### Matching a wanted maximum atomic spin moment within films that contain iron

Which of 10 films that contain iron has a maximum atomic spin moment of 2.113 μB, within 0.070 μB? The maximum atomic spin moment is calculated with LDA in VASP 6.6.1, one candidate at a time. The crystal structures had been relaxed with PBEsol before these calculations. The density of states near the Fermi level of each candidate is known from earlier calculations. The values are listed below.

<table>
<tr><th>candidate</th><th>crystal structure</th><th>film</th><th>DOS within 0.2 eV of the Fermi level (states/eV per atom)</th></tr>
<tr><td>Mn2FeNi(110)</td><td>P4mm</td><td>3.5 Å</td><td>1.38</td></tr>
<tr><td>FeSn(10-11)</td><td>–</td><td>8 Å, Sn at the surface</td><td>1.11</td></tr>
<tr><td>Fe2TeSe(100)</td><td>Pmmn</td><td>5.8 Å</td><td>1.16</td></tr>
<tr><td>FeB4(010)</td><td>Pnnm</td><td>5.3 Å</td><td>0.50</td></tr>
<tr><td>Fe2Pd7(311)</td><td>–</td><td>10 Å, Fe at the surface</td><td>1.21</td></tr>
<tr><td>Al3Fe4(001)</td><td>–</td><td>10 Å, Al at the surface</td><td>0.84</td></tr>
<tr><td>AlFe4Si2(001)</td><td>–</td><td>10 Å, Si at the surface</td><td>0.63</td></tr>
<tr><td>Fe4Co(001)</td><td>I4/mmm</td><td>14.1 Å</td><td>1.19</td></tr>
<tr><td>Fe4Sn3Pb(10-11)</td><td>–</td><td>8 Å, Pb at the surface</td><td>1.09</td></tr>
<tr><td>FeNi(11-20)</td><td>WC type</td><td>8.6 Å</td><td>1.14</td></tr>
</table>

The choice follows a trend seen in earlier results for films that contain iron. Those with a higher density of states near the Fermi level mostly have a larger maximum atomic spin moment.

FeB4(010) is calculated first. It gives 0.188 μB. This lies below the target. We therefore try Fe4Sn3Pb(10-11), whose density of states near the Fermi level is higher, at 1.09 states/eV per atom. Its result is 2.155 μB. This is the crystal that was sought.